Matching a wanted bulk modulus within a set of crystals that contain vanadium

Using the chgnet package with CHGNet 0.3.0, we calculate the bulk modulus of 15 crystals that contain vanadium one at a time, until one reaches 157.6 GPa within 5.0 GPa.

Before starting, it helps to recall the volume per atom of the candidates, known from earlier calculations:

| candidate | structure | volume per atom (Å³) |
|---|---|---|
| Ca2VGaO6 | P2_1/c | 11.226 |
| VIr3O6 | R3 | 10.933 |
| Ca2VGeO6 | P4/mmm | 11.163 |
| Ca2VSbO6 | P2_1/c | 12.211 |
| VN | rock salt | 8.783 |
| NbVIr2O8 | Immm | 11.345 |
| VGaO4 | Cmmm | 10.265 |
| Ta3VO10 | P1 | 12.081 |
| Cs3ScV2O8 | P-3m1 | 18.831 |
| Ba2VNiO6 | P4/mmm | 13.035 |
| HfTi2VO8 | Pmmm | 11.099 |
| Ta3VO8 | P2/m | 12.196 |
| NaMgVO4 | Cmcm | 12.448 |
| V3GeS4O | P-6m2 | 17.490 |
| HfVO4 | Pmn2_1 | 13.020 |

The choice is guided by what earlier results show for crystals that contain vanadium. Within this group, a larger volume per atom mostly comes with a lower bulk modulus.

We start the search with Cs3ScV2O8 and obtain 39.1 GPa. That lies below the target, so we look for a smaller volume per atom. The choice is HfVO4, whose volume per atom is 13.020 Å³, and the result is 140.6 GPa. A linear estimate gives a volume per atom of about 12.047 Å³. Among the remaining candidates, Ta3VO10 comes closest at 12.081 Å³. It gives 90.7 GPa. The calculation for Ta3VO10 moved away from the target. This shows that the volume per atom is not the only thing that counts, and we continue. Since the value is too low, the next candidate should have a smaller volume per atom. We take VN, with 8.783 Å³, which gives 219.8 GPa. The last two results give a linear estimate. The target should lie at a volume per atom of about 10.372 Å³. Among those left, VGaO4 is closest at 10.265 Å³. It yields 155.2 GPa. Since this falls within the tolerance, this crystal is the answer, found after five runs.